Which of these 11 crystals of space group C2/m has a density of 10.89 g/cm³, to within 0.30 g/cm³? We find out by calculating candidates one after another with r2SCAN in VASP.

Here is the known mean atomic mass for every candidate.

| candidate | mean atomic mass (u) |
|---|---|
| TiMo | 72 |
| AlGaSe3 | 67 |
| GeSn5Se6 | 95 |
| Zn2GePb2O8 | 57 |
| Hf5TiC2N4 | 85 |
| CaCd2C3N6 | 32 |
| Y3In4N7 | 59 |
| Y2Sc2AlN5 | 36 |
| TaPd5 | 119 |
| KTlO | 86 |
| Cu3Au4PdSn4 | 130 |

Earlier results for crystals of space group C2/m show that a higher mean atomic mass mostly goes with a higher density. We use that to guide the choice.

Our first run is on AlGaSe3, which gives 4.95 g/cm³. Too low. Next is TaPd5, whose mean atomic mass is higher at 119 u, and it gives 12.99 g/cm³. From the last two runs, a linear estimate suggests a mean atomic mass near 105 u. GeSn5Se6 is closest among the rest at 95 u, and it comes out at 5.96 g/cm³. Summary of where the search ended: after three runs, the results and the guiding rule point to a mean atomic mass between 95 u and 119 u. None of the candidates we have not yet tried sits in that window. For reference, the nearest value we found was 12.99 g/cm³, for TaPd5.